A target entropy at 298 K among crystals of space group I-42m

This search looks through 13 crystals of space group I-42m for an entropy at 298 K of 34.90 J/(K·mol of atoms), within 0.60 J/(K·mol of atoms). I ran PET-OMAD-S calculations in UPET 0.3.1 for one candidate after another. Known mean atomic mass of the candidates:

| candidate | mean atomic mass (u) |
|---|---|
| Cs2HgSnTe4 | 137 |
| Ga3InP4 | 56 |
| Hf4Si3GeS4 | 83 |
| Ga4SbAs3 | 78 |
| AlGa2InAs4 | 73 |
| Cu2HgSiTe4 | 108 |
| AlIn3Sb4 | 107 |
| AlIn3As4 | 84 |
| GaAl3As4 | 56 |
| Cu2HgSiSe4 | 84 |
| ZnCu2GeSe4 | 73 |
| Cu2HgSiS4 | 61 |
| ZnAg2SnS4 | 66 |

Earlier results for crystals of space group I-42m link the two properties: a higher mean atomic mass mostly means a higher entropy at 298 K. I pick the candidate accordingly. Starting candidate: Cu2HgSiS4, result 32.02 J/(K·mol of atoms). Since the value falls short of the target, I took AlGa2InAs4, whose mean atomic mass is higher at 73 u. The result was 34.46 J/(K·mol of atoms). With this result inside the tolerance, I have found the crystal, after two runs.